# Finding the biaxial strain in the (001) plane at which LaS (rock salt) reaches a given mean nearest-neighbour distance

For LaS (rock salt), the biaxial strain in the (001) plane was sought at which the mean nearest-neighbour distance equalled 2.945 Å to within 0.003 Å. The runs used r2SCAN in the unnamed plane-wave code. The workflow allowed runs at -2.4, -1.6, -0.8 and 0 % and at no other settings.

At -1.6 %, the first run gave 2.897 Å. At this point the result was too low. It is known that stretching a crystal usually moves its atoms apart. The search therefore moved to -0.8 %, which gave 2.921 Å. From the last two runs, a linear estimate placed the target near 0.00 %. The nearest available setting, 0 %, gave 2.944 Å. This was within the tolerance of the target, and the search ended after three runs.